I was looking for one among 12 crystals that contain gallium with a band gap of 1.3 eV, to within 0.1 eV. Each candidate was calculated in turn in GPAW using PBE0@PBE. I used structures that had been relaxed beforehand with PBE+D3(BJ).

Each candidate's mean atomic mass was known in advance and is given here.

| candidate | structure | mean atomic mass (u) |
|---|---|---|
| GaInSe2 | P3m1 | 85.62 |
| Al3Ga5Te8 | P3m1 | 90.65 |
| Al3Ga5Se8 | P3m1 | 66.33 |
| Ga2TeSe | P3m1 | 86.50 |
| GaInSe2 | P-3m1 | 85.62 |
| Al3Ga5S8 | P3m1 | 42.88 |
| Ga3InTe4 | P3m1 | 104.30 |
| GaS | P6_3/mmc | 50.89 |
| GaSBr | Pmmn | 60.56 |
| Ga5In3Se8 | Cm | 82.80 |
| GaSe | P-6m2 | 74.35 |
| GaInS2 | R3m | 62.17 |

Among crystals that contain gallium, earlier results showed mean atomic mass and band gap mostly moving in opposite directions: a higher mean atomic mass usually meant a smaller band gap. This guided the choice. The first candidate was Al3Ga5S8, and its band gap came out as 2.6 eV. Since the value was too high, I went for Ga5In3Se8, with a higher mean atomic mass of 82.80 u. It came out at 1.8 eV. That was too high, so I took a crystal with a higher mean atomic mass next: Al3Ga5Te8, with a mean atomic mass of 90.65 u. It gave 1.5 eV. Too high, so I moved to a higher mean atomic mass and tried Ga3InTe4, whose mean atomic mass is 104.30 u. The result was 1.3 eV. That was within the tolerance of the target, so this crystal was the one I was looking for.